Here we want to know what pressure brings the lattice parameter b of AlBN2 (Amm2) to 5.69 Å, within a tolerance of 0.02 Å. Each step is a calculation with vdW-DF-cx using SIESTA 5.4.2. In this tutorial, the only settings we can run are 0, 1, 2 and 4 GPa.

Starting at 0 GPa, the result is 5.81 Å. So far the value is too high. Since pressure usually shortens the lattice parameters, the next setting should lie on the side this points to, so we try 2 GPa. It gives 5.60 Å.

From the last two runs, a linear estimate puts the target at roughly 1.1 GPa. We take 1 GPa, the nearest available setting, and obtain 5.69 Å. That is within the tolerance of the target, so the search is finished.